## Setting the change in volume per atom of AlIr (CsCl type) by varying the pressure

For AlIr (CsCl type), we look for the pressure that brings the change in volume per atom to -1.000 %, within 0.100 %. The runs are done with PET-MAD-S 1.6 in UPET. Runs can only be done at 2, 4, 6 and 8 GPa. Nothing in between is available.

We start at 6 GPa and obtain -2.784 %. The value is below the target. To find the direction, a second run is made at 4 GPa, giving -1.903 %. The linear estimate from the last two runs puts the target near 2.0 GPa. We run at 2 GPa, the closest setting, and obtain -0.975 %. The target of -1.000 % is met within the tolerance, and the search finishes after three runs.